The task is to find which of 11 crystals that contain phosphorus has a band gap of 2.34 eV, to within 0.09 eV. The band gap is calculated for one candidate at a time with WC in SIESTA 5.4.2. The following table gives the known mean atomic mass for every candidate.

| candidate | structure | mean atomic mass (u) |
|---|---|---|
| Y3ZnTlP4 | P-43m | 73.4 |
| K2AgP | Cmcm | 54.3 |
| B6P | R-3m | 13.7 |
| BaGaCuP2 | I-4m2 | 66.5 |
| AlSb6As3P4 | R3m | 79.0 |
| TaNbP2O10 | P4mm | 35.4 |
| Ga3SbAsP | Imm2 | 72.8 |
| LiZnP | half-Heusler | 34.4 |
| In2SbP | P3m1 | 95.6 |
| GaBAsP | R3m | 46.6 |
| GaIn5As5P | Cm | 87.5 |

For crystals that contain phosphorus, previous results indicate that the band gap is mostly smaller where the mean atomic mass is higher. The choice of the next candidate follows this trend. First candidate: GaBAsP, giving a band gap of 0.00 eV. This is below the target, so a crystal with a lower mean atomic mass was chosen next: B6P, whose mean atomic mass is 13.7 u. It gives 2.36 eV. That identifies the crystal sought. The search is complete after two runs.